**Exercise: the biaxial strain in the (0001) plane that gives ScInN2 (R3m) a chosen phonon-limited electron mobility at 300 K normal to the strained plane**

Problem: for ScInN2 (R3m), which biaxial strain in the (0001) plane brings the phonon-limited electron mobility at 300 K normal to the strained plane to 641 cm²/(V s) within 3 cm²/(V s)? Each trial is a PBEsol calculation in Quantum ESPRESSO. Mobilities combine HSE06 bands (VASP) with GGA electron–phonon couplings (Quantum ESPRESSO). Only the settings -1.6, -0.8, 0, +0.8 and +1.6 % can be used for runs.

Start at 0 %: the result is 628 cm²/(V s).

One run below the target fixes no direction, so a second is made at +1.6 %, giving 641 cm²/(V s).

This lies within the tolerance, so the search ends after two runs.